Which thickness of a film with (0001) faces gives SiO2 (P3_221) a band gap of 3.481 eV, within 0.010 eV? Runs with PBE in GPAW 26.7.0 are used to find it. Runs are available only at 7.4, 11, 14.7 and 18.4 Å.

At 14.7 Å, the first run gives 3.664 eV. This lies above the target. A single run cannot show the trend, so the next run is at 7.4 Å. The result is 3.482 eV. The target of 3.481 eV is reached within the tolerance. The search ends here after two runs.